At which strain along [100] under uniaxial stress does the band gap of ZrSe3 (P2_1/m) reach 0.69 eV, within 0.01 eV? Calculations with r2SCAN+D3(BJ) in VASP are used to answer this question. Within this study, a crystal can be computed at -0.75, 0, +0.75 and +1.5 % only.

At 0 %, the starting point, the calculation returns 0.61 eV.

This is too low, and a single run does not show which way to go, so a second run is made at +1.5 %. It gives 0.69 eV.

That is close enough to the target of 0.69 eV, so the search stops after two runs.